A mean nearest-neighbour distance of 1.502 Å, to within 0.020 Å, is wanted from among 9 crystals that contain carbon. The mean nearest-neighbour distance is worked out in SevenNet with SevenNet-0+D3(BJ), one crystal at a time. The table lists the mean atomic mass of each candidate, which is already known.

```
candidate        mean atomic mass (u)
SiC2O6 (C222)                   16.46
SiCO4 (F-43m)                   17.35
CaCO3 (Pnma)                    20.02
CO2 (Pnma)                      14.67
SnC (P6_3mc)                    65.36
CO2 (P3_221)                    14.67
SiGeCO6 (P2)                    23.19
Si2CN4 (P2_1/m)                 17.74
SiC (wurtzite)                  20.05
```

For crystals that contain carbon, earlier results link a higher mean atomic mass with a larger mean nearest-neighbour distance in most cases. That trend steers the choice of candidate.

For SnC, the first candidate, the mean nearest-neighbour distance is 2.188 Å. Since the value is too high, SiGeCO6 is chosen for its lower mean atomic mass of 23.19 u. Its result is 1.499 Å. This is the crystal that was looked for, so the search ends here.